### A survey of crystals of three elements for a chosen minimum direct gap

To find which of 11 crystals of three elements reaches a minimum direct gap of 3.22 eV within 0.10 eV, the candidates are calculated one after another with VASP at the r2SCAN+D4 level. All crystals were first relaxed at the PBEsol level, and these structures were then used throughout.

For all candidates the mean atomic mass is available in advance, as the following table shows.

```
candidate,mean atomic mass (u)
In3SbS3 (R3c),80.34
Sr2HN (R-3m),47.56
Sr2MgH6 (P-3m1),22.84
Ga2AsP (R3m),61.34
Zn5TeS4 (R3m),58.27
NaLiS2 (P6_3/mmc),23.51
KCu3O2 (R-3m),43.62
Cd5TeSe4 (I-4m2),100.55
NaLi2O3 (Amm2),14.14
BaCd2As2 (P-3m1),102.40
NaLiTe2 (P6_3/mmc),71.28
```

The choice of candidates was guided by earlier results for crystals of three elements, in which a higher mean atomic mass is mostly accompanied by a smaller minimum direct gap.

Calculated first, NaLiTe2 has a minimum direct gap of 0.43 eV.

Because the last value is too low, NaLi2O3 is chosen next for its lower mean atomic mass of 14.14 u, yielding 3.22 eV.

As this result meets the target within the tolerance, this crystal is the one being looked for, and the search was complete after two runs.